We look for a crystal among 12 single layers with an ionisation energy of 5.541 eV. A result within 0.100 eV counts. Each candidate is calculated on its own with HSE06@PBE in GPAW. The structures used here come from an earlier relaxation with rev-vdW-DF2.

The table below lists the band gap of each candidate. These values come from earlier calculations.

```
candidate	band gap (eV)
WMoBr4O4	2.2
PbBrF	4.0
PbCl2	4.1
TlGeF3	5.5
Si3H	1.5
WSe2	2.2
SnAsSe3	1.0
PbBr2	3.7
CdH2O2	3.9
PbI2	3.3
Ge6Sn2Se5S3	1.5
PtSn3Se8	1.4
```

Earlier results for single layers show a trend. Those with a larger band gap mostly have a higher ionisation energy. I used this to choose the next candidate. First we calculate PbCl2. It gives 8.049 eV. That value is too high. We move to a smaller band gap and take SnAsSe3, whose band gap is 1.0 eV. The result is 5.546 eV. The value is close enough to 5.541 eV. This crystal is the answer.